We set out to find which pressure gives Zn6WO8 (Fm-3m) a density of 7.329 g/cm³, within 0.020 g/cm³, by calculating with PET-OMAD-S in UPET 0.3.1. The choice is limited, as the calculations can be carried out only at 0, 2, 4, 6 and 8 GPa.

Starting at 0 GPa, we obtain 7.215 g/cm³. Because pressure raises the density, a value that is too low points towards 2 GPa. Running that setting yields 7.337 g/cm³.

This falls within the tolerance of the target, and the search ends after two runs. An interpolation between the runs places the exact value of 7.329 g/cm³ at about 1.87 GPa.